### Selecting from crystals that contain boron by Young's modulus

Given 8 crystals that contain boron, we look for one whose Young's modulus equals 136.97 GPa within 10.00 GPa, calculating candidates one by one with PET-OMAD-S in UPET. The formation energy of each candidate is known from earlier calculations and is listed below.

```
candidate  structure  formation energy (eV/atom)
AlBSbP           R3m                     -0.0886
GaBAs2          P3m1                      0.0363
ScTaB4          Pmmm                     -0.9208
AlB5Sb3N3         Pm                      0.1599
Nb6B3C          Amm2                     -0.6107
GaIn4BSb6         Cm                      0.0920
B3Sb2As         P3m1                      0.2908
Ga2BSbAs2      I-4m2                      0.0597
```

For crystals that contain boron, earlier results indicate that the Young's modulus is mostly lower where the formation energy is higher. The choice of candidates follows this trend.

For GaIn4BSb6, the first candidate, the calculation gives 55.05 GPa.

The result is below target, so a lower formation energy is called for. AlBSbP has -0.0886 eV/atom and comes out at 130.61 GPa.

The condition is satisfied, and the search is complete after two runs.